Among 15 crystals of space group P3m1 that contain nitrogen, we look for one with a Debye temperature of 409 K within 10 K. The Debye temperature is calculated for one candidate at a time with PET-OMAD-S in UPET 0.3.1. Below, each candidate is listed with its known mean atomic mass.

| candidate | mean atomic mass (u) |
|---|---|
| TaNb5CN5 | 60.63 |
| HfNb2CN2 | 67.39 |
| TiNbCN | 41.70 |
| Al2PN | 24.74 |
| Ti2NbCN2 | 38.11 |
| ScGaInN3 | 45.25 |
| CdSiN2 | 42.13 |
| Zr2HfTaN4 | 74.74 |
| ZrHf2CN2 | 81.37 |
| HfTiMoN3 | 60.72 |
| ZrNb2CN2 | 52.84 |
| TaMoN | 96.97 |
| TiNb2CN2 | 45.62 |
| Ga3AlN4 | 36.52 |
| Zr2VCN2 | 45.57 |

We rely on a trend found in earlier results for crystals of space group P3m1 that contain nitrogen. A higher mean atomic mass there mostly comes with a lower Debye temperature. This trend informs which candidate to try.

Starting with HfTiMoN3, the result is 428 K. The value lies above the target. The next choice is Zr2HfTaN4, with a higher mean atomic mass of 74.74 u. It gives 536 K. Against expectation, the result for Zr2HfTaN4 is further from the target. The mean atomic mass gives only a rough guide. Since the value is too high, TaMoN is taken next for its higher mean atomic mass of 96.97 u. The result is 406 K. This value is within the tolerance. The search ends with this crystal, after three runs.